Which of 16 crystals of space group R3m has a mean nearest-neighbour distance of 2.421 Å, within 0.030 Å? We calculate the mean nearest-neighbour distance with LDA in Quantum ESPRESSO, one candidate at a time. The mean atomic mass is already known for every candidate. Here it is:

```json
[
  {"candidate": "In4SbAs2P", "mean atomic mass (u)": 95.23},
  {"candidate": "NbTeS", "mean atomic mass (u)": 84.19},
  {"candidate": "MgGaInO4", "mean atomic mass (u)": 38.98},
  {"candidate": "Ge9Sn", "mean atomic mass (u)": 77.24},
  {"candidate": "CdPbTe2", "mean atomic mass (u)": 143.70},
  {"candidate": "TaNi3CuW", "mean atomic mass (u)": 100.74},
  {"candidate": "Al3In2As5", "mean atomic mass (u)": 68.52},
  {"candidate": "InGaZnO4", "mean atomic mass (u)": 44.85},
  {"candidate": "LiAlPI", "mean atomic mass (u)": 47.95},
  {"candidate": "Si3C", "mean atomic mass (u)": 24.07},
  {"candidate": "Ga4InP5", "mean atomic mass (u)": 54.86},
  {"candidate": "ZnCdO2", "mean atomic mass (u)": 52.45},
  {"candidate": "Li4HgRh2Si", "mean atomic mass (u)": 57.78},
  {"candidate": "Ga5InP4", "mean atomic mass (u)": 58.73},
  {"candidate": "YSc2AlN4", "mean atomic mass (u)": 32.73},
  {"candidate": "ZnS", "mean atomic mass (u)": 48.72}
]
```

Earlier results for crystals of space group R3m show that those with a higher mean atomic mass mostly have a larger mean nearest-neighbour distance. We use this to guide the choice.

1. First candidate: LiAlPI. Its mean nearest-neighbour distance is 2.386 Å.
2. This is too low, so we go to a crystal with a higher mean atomic mass. That is ZnCdO2, with 52.45 u. Its result is 1.990 Å.
3. This is further from the target than before, even though ZnCdO2 was chosen by the rule of thumb. Clearly the mean atomic mass is not the only thing that matters. We keep going. We are below the target. So we look for a higher mean atomic mass. TaNi3CuW, at 100.74 u, gives 2.456 Å.
4. The linear estimate from the last two results is a mean atomic mass of about 97.11 u. In4SbAs2P, at 95.23 u, is the nearest one left. Its result is 2.601 Å.
5. For In4SbAs2P, the value went the wrong way. The rule of thumb did not hold here. The mean atomic mass is only part of the story, so we continue. We are above the target. So we look for a lower mean atomic mass. Ge9Sn, at 77.24 u, gives 2.448 Å.

That is close enough to 2.421 Å. This crystal is the one we wanted.